A target maximum zone-centre phonon frequency without LO shift among crystals of two elements

Among 9 crystals of two elements, we look for a maximum zone-centre phonon frequency without LO shift of 803 cm⁻¹, within 30 cm⁻¹. Calculations with vdW-DF3-opt1 in Quantum ESPRESSO 7.5 handle one candidate at a time.

The following table lists the known mean atomic mass of each candidate:

\begin{tabular}{lrr}
\hline
candidate & structure & mean atomic mass (u) \\
\hline
SiO2 & Pa-3 & 20.0 \\
GaAs & zinc blende & 72.3 \\
InN & wurtzite & 64.4 \\
Ti3Sn & Cu3Au type & 65.6 \\
WO3 & P4/nmm & 58.0 \\
SrC2 & C2/m & 37.2 \\
SiTe2 & Ibam & 94.4 \\
TiS & NiAs type & 40.0 \\
TaPd & CsCl type & 143.7 \\
\hline
\end{tabular}

Earlier results for crystals of two elements show a pattern. Those with a higher mean atomic mass mostly have a lower maximum zone-centre phonon frequency without LO shift. That helps steer the search.

1. The search opens with TiS. Its maximum zone-centre phonon frequency without LO shift is 356 cm⁻¹.
2. The result is too low. The next pick is SiO2, with a lower mean atomic mass of 20.0 u. It returns 804 cm⁻¹.

It lies within the tolerance, so this is the crystal that was sought. The search took two runs.